The aim is to find a crystal among 9 crystals that contain chlorine whose density is 5.269 g/cm³, accurate to 0.100 g/cm³. Candidates are run one at a time with revPBE in VASP.

Below, each candidate is listed with its known mean atomic mass.

```
candidate	mean atomic mass (u)
CsPbCl3 (cubic perovskite)	89.29
CaCl2 (rutile)	36.99
AlCl (rock salt)	31.22
NaCl (wurtzite)	29.22
NaCl (rock salt)	29.22
NaCl (CsCl type)	29.22
AgCl (CsCl type)	71.66
LiCl (rock salt)	21.20
TlCl (rock salt)	119.91
```

In earlier work on crystals that contain chlorine, the density has generally been higher where the mean atomic mass is higher, so we pick candidates with that in mind. Starting with NaCl (CsCl type), the result is 2.110 g/cm³. Too low, then, so we look for a higher mean atomic mass and pick CsPbCl3 (89.29 u). The result is 3.741 g/cm³. Since the value is too low, a crystal with a higher mean atomic mass comes next. That is TlCl, at 119.91 u, and it yields 5.307 g/cm³. That makes this the crystal we were after, and the search is complete.